A crystal of the required bulk modulus among crystals that contain germanium

We searched among 11 crystals that contain germanium for one with a bulk modulus of 54.1 GPa, within 6.0 GPa, calculating the bulk modulus of one candidate at a time with SevenNet-0 in SevenNet.

Before the search, we gathered the volume per atom of each candidate from earlier calculations:

```
candidate	structure	volume per atom (Å³)
Si6GeC7	R3m	10.7
InGe	zinc blende	30.3
Na4GeO3	Cc	15.6
Co3PdSi2Ge2	Pm	13.2
NiPt3Si3Ge	Pm	14.9
Ca3GeO	Pm-3m	21.3
NiGeAs	half-Heusler	16.4
Ni4Si3Ge	Pm	12.6
BaNi2GeAs	C2/m	20.3
Si2GeSnO8	Pmmm	9.6
Ti3V3Si2Ge	P-6	14.6
```

For crystals that contain germanium, earlier results indicated that a larger volume per atom mostly went with a lower bulk modulus. We used this to choose among the candidates. We began with InGe and obtained 42.3 GPa. The last value fell short of the target, so BaNi2GeAs, with its smaller volume per atom of 20.3 Å³, was calculated next, giving 59.7 GPa. This crystal met the target within the tolerance, and the search ended after two runs.